## On the pressure required for a target mean nearest-neighbour distance in InCuH2O2 (P-4m2)

The aim is to find the pressure that brings the mean nearest-neighbour distance of InCuH2O2 (P-4m2) to 1.4472 Å within 0.0010 Å, using PBE calculations performed in VASP. The available runs are restricted to the settings 0, 2, 4, 6 and 8 GPa.

The initial run is made at 4 GPa and gives 1.4545 Å.

It is known that pressure usually brings the atoms closer together. With the present value too high, the appropriate next setting is 6 GPa, and it gives 1.4492 Å.

The last step moved in the right direction but not far enough. The next run, at 8 GPa, goes further and gives 1.4444 Å.

The results for 6 GPa and 8 GPa enclose the target of 1.4472 Å, but both miss it by more than the tolerance, and no other setting lies between them. The best available result is 1.4492 Å, for 6 GPa. A linear estimate puts the target at about 6.8 GPa.